Finding a crystal with a set maximum zone-centre phonon frequency without LO shift among crystals of space group P3m1

Of 15 crystals of space group P3m1, we looked for one with a maximum zone-centre phonon frequency without LO shift of 413.1 cm⁻¹ to within 20.0 cm⁻¹, calculating the maximum zone-centre phonon frequency without LO shift with PBEsol in ABINIT for one candidate at a time.

The table gives the mean atomic mass of each candidate, known in advance.

| candidate | mean atomic mass (u) |
|---|---|
| AlGaSbP | 62.4 |
| GaBN2 | 27.1 |
| Zn2Cd2SeS3 | 66.3 |
| AlBPN | 20.7 |
| AlInSbP | 73.6 |
| GaInAsP | 72.6 |
| GaBP2 | 35.6 |
| MgZnTe2 | 86.2 |
| In2CS | 68.4 |
| GaAlN2 | 31.2 |
| InAlN2 | 42.5 |
| GaBSbP | 58.3 |
| AlBP2 | 24.9 |
| Hg2SeS | 128.1 |
| ZnBeTeSe | 70.2 |

The choice was guided by earlier results for crystals of space group P3m1: a higher mean atomic mass mostly went with a lower maximum zone-centre phonon frequency without LO shift.

The maximum zone-centre phonon frequency without LO shift of GaAlN2, the first candidate, was 699.8 cm⁻¹. Since the result was too high, we chose Zn2Cd2SeS3, with a higher mean atomic mass of 66.3 u. It gave 330.2 cm⁻¹. A straight line through the last two results put the target at a mean atomic mass of about 58.4 u. Of those left, GaBSbP came nearest, at 58.3 u, and gave 667.7 cm⁻¹. From a straight line through the two latest results, the target lay near a mean atomic mass of 64.3 u. We took AlGaSbP, at 62.4 u, and obtained 417.7 cm⁻¹. This was the crystal being looked for, and the search ended there.